Here's a search for the strain along [100] under uniaxial stress at which TiO2 (Pnma) has a volume per atom of 16.30 Å³ (tolerance 0.04 Å³). All runs are PBEsol, done in VASP. Keep in mind that runs are only possible at -4.5, -3, -1.5 and 0 %, so the answer has to be one of those settings.

The first run, at -3 %, gives 16.07 Å³.

The value so far is too low. Since stretching a crystal usually gives it more volume, the next setting to try is 0 %, which gave 16.51 Å³.

A straight-line fit to the last two runs points to about -1.4 %. The nearest setting is -1.5 %, with a result of 16.32 Å³.

That sits within the tolerance of the target, so no further runs are needed. Total: three runs.